The task is to find which of 9 crystals of four elements has a density of 3.98 g/cm³, within 0.07 g/cm³. The density is calculated for one candidate at a time with vdW-DF-C09 in SIESTA 5.4.2.

The mean atomic mass of each candidate is already known and is listed below.

| candidate | structure | mean atomic mass (u) |
|---|---|---|
| Ti2TeSe2S | Cm | 68.9 |
| CdHgTeS | P3m1 | 118.2 |
| SiGeSn2O8 | C2/m | 38.8 |
| TiWTe2Se2 | P-6m2 | 107.5 |
| SiGe4SnN8 | R3m | 39.2 |
| CsKMg2F6 | Fm-3m | 33.5 |
| GaInBiAs | Cm | 117.1 |
| SrGaGeH | P3m1 | 57.7 |
| Al2GaInN4 | Pmm2 | 36.8 |

The selection uses a trend from earlier results for crystals of four elements: where the mean atomic mass is higher, the density is mostly higher.

For SiGeSn2O8, the first candidate, the calculated density is 6.05 g/cm³. Since the value is above the target, CsKMg2F6 is chosen next for its lower mean atomic mass of 33.5 u. It yields 3.99 g/cm³. This is the required crystal. The search is complete after two runs.